Candidates: 12 crystals of space group P4/mmm that contain nitrogen. Wanted: a bulk modulus of 223 GPa, allowing 10 GPa. Each is calculated in turn with r2SCAN in the unnamed code.

The candidates and their mean nearest-neighbour distances, known from earlier runs:

| candidate | mean nearest-neighbour distance (Å) |
|---|---|
| Nb4CN3 | 2.2022 |
| Li5TiAs2N | 2.2046 |
| Sc2AlN3 | 2.1206 |
| Mg6Zn2BN | 2.3386 |
| HfNbCN | 2.2460 |
| YInN2 | 2.3947 |
| ScAlN2 | 2.1529 |
| Li5HfAs2N | 2.2403 |
| Ti3NbN4 | 2.1083 |
| Ti4CN3 | 2.1126 |
| Gd4BiSbN4 | 2.5421 |
| Y2Sc5InN8 | 2.2871 |

Earlier results for crystals of space group P4/mmm that contain nitrogen show that those with a larger mean nearest-neighbour distance mostly have a lower bulk modulus. Used this to choose the next candidate.

Began with Li5TiAs2N and got 66 GPa. Since the last result is too low, tried Ti3NbN4 (a smaller mean nearest-neighbour distance, 2.1083 Å) and got 303 GPa. Linear estimate from the last two results: target near a mean nearest-neighbour distance of 2.1408 Å. Closest remaining candidate is ScAlN2 (2.1529 Å). Result: 232 GPa. This is the crystal sought (target 223 GPa). Search stopped after three runs.